**Tuning the density of MgZn3O4 (Cm) by pressure**

Here the pressure is varied until the calculated density of MgZn3O4 (Cm) lies within 0.010 g/cm³ of 5.391 g/cm³. All runs use LDA in SIESTA 5.4.2. No runs can be made between the listed settings, which are 0, 2.5, 5 and 7.5 GPa.

A first calculation at 0 GPa yields 5.162 g/cm³. The latest result is too low. The next setting is taken from the side indicated by the fact that pressure raises the density, so the search proceeds to 2.5 GPa, where the value is 5.242 g/cm³.

Drawing a straight line through the two most recent results puts the target near 7.2 GPa, so the next run uses the closest available setting, 7.5 GPa, and obtains 5.396 g/cm³. This result lies within the tolerance around the target of 5.391 g/cm³, so the search stops here after three runs.